Progress on finding the strain along [0001] under uniaxial stress that gives AlIn2N3 (P3m1) the wanted band gap

Using r2SCAN in VASP 6.6.1, we searched for the strain along [0001] under uniaxial stress that brings the band gap of AlIn2N3 (P3m1) to 0.65 eV, with a tolerance of 0.01 eV. Our runs are restricted to 0, +0.5, +1 and +1.5 %, which means any answer must come from among these points.

A first run at 0 % yielded 0.72 eV.

After the first run, made at an extreme of the range, came out too high, the direction of the search was fixed, and the following run at +1 % produced 0.64 eV.

This lies within the tolerance, so the search ended here after two runs.